Search among crystals of space group Cm for a target minimum direct gap

Among 12 crystals of space group Cm, a crystal with a minimum direct gap of 0.68 eV, within 0.10 eV, is sought. Calculations with PBE in GPAW are carried out for one candidate after another. Prior to these calculations, all structures were relaxed with PBEsol.

Known values of the mean atomic mass for the candidates are given in the following table.

| candidate | mean atomic mass (u) |
|---|---|
| Al7SbAs2P4 | 41.74 |
| Al6Sb3AsP2 | 55.34 |
| AlGa2In3N6 | 49.58 |
| CdHgS2 | 94.28 |
| Y3Sc2Al3N8 | 34.35 |
| AlGaIn4N6 | 53.34 |
| TiSiC2 | 24.99 |
| Y2HfSiO7 | 45.13 |
| AlGa5As2P4 | 54.11 |
| Al2GaInO6 | 33.45 |
| Al3Ga2InP6 | 43.42 |
| Zn3CdO4 | 46.57 |

Earlier results for crystals of space group Cm show that those with a higher mean atomic mass mostly have a smaller minimum direct gap. This was used to guide the choice of candidates.

1. For the first candidate, Al3Ga2InP6, a value of 1.73 eV is found.
2. With the result too high, Al6Sb3AsP2 is taken next, as its mean atomic mass of 55.34 u is higher. It gives 0.44 eV.
3. The straight line through the two latest results indicates a mean atomic mass of about 53.12 u. Among those left, AlGaIn4N6, at 53.34 u, is nearest. It yields 0.42 eV.
4. With AlGaIn4N6, the search moves away from the target, contrary to the rule of thumb. The mean atomic mass is therefore not decisive on its own. The search is continued. A crystal with a lower mean atomic mass is required, as the last value is too low. AlGa2In3N6, whose mean atomic mass is 49.58 u, yields 0.75 eV.

The target of 0.68 eV is matched within the tolerance by this crystal, and the search was closed after four runs.